We screen 11 films with (100) faces that contain oxygen for an electron affinity of 4.52 eV, with a tolerance of 0.10 eV. Each calculation uses PBE in SIESTA and treats a single candidate. The geometries come from an earlier relaxation with PBEsol.

Known values of the band gap, from earlier calculations, are listed for each candidate in the table.

```
candidate,crystal structure,film,band gap (eV)
YNbO4(100),P2_1,5.1 Å,2.778
SrCaTi2O6(100),I-42m,10.8 Å,2.624
MgCuO2(100),Pmn2_1,6.6 Å,0.448
GaPO4(100),I-4,7.4 Å,3.228
Y2O3(100),C2/m,4.5 Å,3.482
SrHfO3(100),I4/mcm,8.6 Å,3.858
GaInO3(100),C2/m,19.0 Å,1.716
MgZn4O5(100),I-4,14.4 Å,1.240
Zr3S2O4(100),–,"8 Å, S at the surface",1.355
Ag2GeO3(100),Pmmn,6.1 Å,0.215
Sr2LiReO6(100),I4/m,11.0 Å,0.662
```

Among films with (100) faces that contain oxygen, those with a larger band gap mostly have a smaller electron affinity, according to earlier results. The search uses this trend. We start with SrHfO3(100), which gives 1.76 eV. The value lies below the target, so we move to a smaller band gap. MgZn4O5(100) has 1.240 eV and gives 4.53 eV. The search is complete after two runs, as this crystal meets the target within the tolerance.